## Crystals that contain barium: looking for a chosen maximum zone-centre phonon frequency without LO shift

The question now is which of 8 crystals that contain barium has a maximum zone-centre phonon frequency without LO shift of 518.5 cm⁻¹, to within 30.0 cm⁻¹. I calculate the maximum zone-centre phonon frequency without LO shift with LDA in Quantum ESPRESSO 7.5, one candidate at a time.

Earlier calculations give me the bulk modulus for each candidate, as follows.

| candidate | bulk modulus (GPa) |
|---|---|
| Ba2AsCl (R-3m) | 32.8 |
| BaTiS3 (R3m) | 79.8 |
| BaO (rock salt) | 86.2 |
| BaHF (half-Heusler) | 51.5 |
| Ba2TiNbO6 (Fm-3m) | 195.8 |
| BaMgGe (half-Heusler) | 37.0 |
| BaSrTi2O6 (Fm-3m) | 197.7 |
| BaO2 (I4/mmm) | 91.0 |

For crystals that contain barium, I know from earlier results that the maximum zone-centre phonon frequency without LO shift mostly rises with the bulk modulus. Where I need a higher maximum zone-centre phonon frequency without LO shift, I pick a candidate whose bulk modulus is higher.

To begin, I calculate BaMgGe and obtain a maximum zone-centre phonon frequency without LO shift of 179.7 cm⁻¹. The result is too low. The next candidate should have a higher bulk modulus, so I take BaO2, with 91.0 GPa, and obtain 939.1 cm⁻¹. A straight line through the last two results puts the target at a bulk modulus of about 61.1 GPa. Of the crystals left, BaHF comes nearest, at 51.5 GPa, and it gives 780.8 cm⁻¹. Let me sum up where the search stands after three runs. Judging by the results and the rule I followed, the bulk modulus I need lies between 37.0 GPa and 51.5 GPa. No candidate left untried has a bulk modulus in that window. The best I found was 780.8 cm⁻¹, for BaHF.